For LiBr (rock salt), we need the share of Br replaced by I at which its Debye temperature comes to 221 K within 4 K. We find it with PBE runs in SIESTA 5.4.2. Only the settings 0, 25, 50, 75 and 100 % are available for runs.

At 0 %, the first result is 283 K.

Because the first run already sat at one end of the range and came out too high, the search can only move to one side. With 25 %, the result is 254 K.

Drawing a straight line through the last two points puts the target near 53 %. We run the closest available setting, 50 %, and get 233 K.

From a straight line through the two latest results, the target should lie near 64 %. The closest setting, 75 %, gives 220 K.

Since this falls within the tolerance, no further run is needed.